The aim is to find the biaxial strain in the (0001) plane at which the volume per atom of TaNb5C6 (P-6) equals 12.58 Å³, within a tolerance of 0.03 Å³. The calculations use SevenNet-0 in SevenNet 0.13.0. The set of settings at which calculations were possible is limited to -2, -1, 0, +1 and +2 %.

The first calculation, at 0 %, gives 12.34 Å³. The search has so far produced a value that is too low. As stretching a crystal usually gives it more volume, the next run is made at +1 %, which returns 12.47 Å³. On a linear estimate from the last two points, the target should be reached at roughly +1.8 %. At +2 %, the nearest setting available, the calculation gives 12.60 Å³. The result is therefore within the tolerance, and the search concludes.